The maximum zone-centre phonon frequency without LO shift of crystals that contain indium: a targeted search

This protocol describes a search through 9 crystals that contain indium for a maximum zone-centre phonon frequency without LO shift of 303 cm⁻¹, within 3 cm⁻¹. The candidates are calculated one by one with CP2K at the PBE+D4 level. We begin from values obtained in earlier calculations. The bulk modulus of each candidate is shown below.

\begin{tabular}{lrr}
\hline
candidate & structure & bulk modulus (GPa) \\
\hline
InSb & zinc blende & 42.0 \\
In2SbP & P-4m2 & 51.0 \\
AlIn2Sb2N & P3m1 & 53.7 \\
In2SeS & P-6m2 & 31.0 \\
In3SbAsP & Cm & 52.3 \\
In3AsP2 & I-4m2 & 61.4 \\
InP & zinc blende & 65.5 \\
In3SbP2 & P3m1 & 54.1 \\
In4TeSe2S & P3m1 & 28.4 \\
\hline
\end{tabular}

Among crystals that contain indium, a higher bulk modulus mostly goes with a higher maximum zone-centre phonon frequency without LO shift, as earlier results show. We use this to choose which candidate to calculate.

1. Run 1: InSb, which gives 175 cm⁻¹.
2. That is too low, so a crystal with a higher bulk modulus is next: AlIn2Sb2N, with a bulk modulus of 53.7 GPa. It gives 664 cm⁻¹.
3. Since we are above the target, we move to a lower bulk modulus. In2SbP, at 51.0 GPa, gives 278 cm⁻¹.
4. A straight line through the last two results puts the target at a bulk modulus of about 51.2 GPa. Of the remaining candidates, In3SbAsP (52.3 GPa) comes nearest. It gives 304 cm⁻¹.

Hence this crystal is the one we set out to find, and the search ends.